To find the pressure at which ZrAl3 (I4/mmm) has a mean nearest-neighbour distance of 2.7959 Å (within 0.0030 Å), I ran r2SCAN calculations in VASP. Calculations can only be done at 0, 2, 4, 6 and 8 GPa.

I started at 0 GPa, which gives 2.8278 Å. So far the value is too high. The next setting follows from the fact that pressure usually brings the atoms closer together, which points to 2 GPa. Its result is 2.8124 Å. The straight line through the two most recent points crosses the target at about 4.1 GPa. Running at 4 GPa, the nearest option, gives 2.7976 Å. This is close enough to 2.7959 Å, and the search ends after three runs.